For BaS (rock salt), the mean nearest-neighbour distance should reach 3.2694 Å, within 0.0100 Å. The task is to find the share of S replaced by Te at which this happens. Each run is a PET-OMAD-S calculation in UPET 0.3.1. The calculations can only be done at 0, 25, 50, 75 and 100 %.

At 75 %, the first run gives 3.4083 Å. This is too high. One result is not enough to tell which way to change the setting. I therefore tried 50 %, which gives 3.3386 Å.

A linear estimate from the last two runs puts the target near 25 %. The closest setting I can use is 25 %. The result there is 3.2625 Å. This result is within the tolerance of the target. The search ends here.